For SiGeO4 (I4_1md) we search for the strain along [001] under uniaxial stress that gives a minimum direct gap of 5.49 eV within 0.01 eV. Each run is a PBE0@PBE calculation in GPAW 26.7.0. Keep in mind that the geometries were taken from a PBEsol relaxation done beforehand. Only 0, +0.75, +1.5 and +2.25 % are available as settings for a run.

Starting point: 0 %, which gives 5.76 eV. The first run sat at one end of the available range and came out too high, so only settings on one side remain. The next run uses +0.75 % and gives 5.67 eV.

Fitting a straight line to the last two runs gives an estimate of about +2.25 %. We take +2.25 %, as close as we can get, and obtain 5.49 eV. That meets the target of 5.49 eV within the tolerance, so no further runs are needed.